To find which of 10 crystals that contain fluorine reaches a Fermi velocity of 7.727 ×10⁵ m/s (within 0.200 ×10⁵ m/s), candidates were run one by one with PBEsol in GPAW 26.7.0.

Earlier calculations give the mean nearest-neighbour distance for every candidate, as listed below.

| candidate | mean nearest-neighbour distance (Å) |
|---|---|
| SnBiF (P-6m2) | 2.84 |
| Hg2AsF (P3m1) | 2.48 |
| SnSbF (P-6m2) | 2.77 |
| Ti2HF (P-4m2) | 1.88 |
| CuF (I4/mmm) | 2.15 |
| NbTeF2 (P4/mmm) | 2.18 |
| SnPF (P-6m2) | 2.58 |
| Cd2NF (R-3m) | 2.36 |
| Zr2HF (P-4m2) | 2.05 |
| TaTeF2 (P4/mmm) | 2.19 |

Within crystals that contain fluorine, the mean nearest-neighbour distance and the Fermi velocity have tended to rise together: those with a larger mean nearest-neighbour distance mostly have a higher Fermi velocity. This informs the choice.

Zr2HF was calculated first and gives 3.480 ×10⁵ m/s.

That is too low, so a crystal with a larger mean nearest-neighbour distance is next: SnPF, with a mean nearest-neighbour distance of 2.58 Å. It gives 7.866 ×10⁵ m/s.

The crystal meets the requirement, so no further candidates are checked. Total: two runs.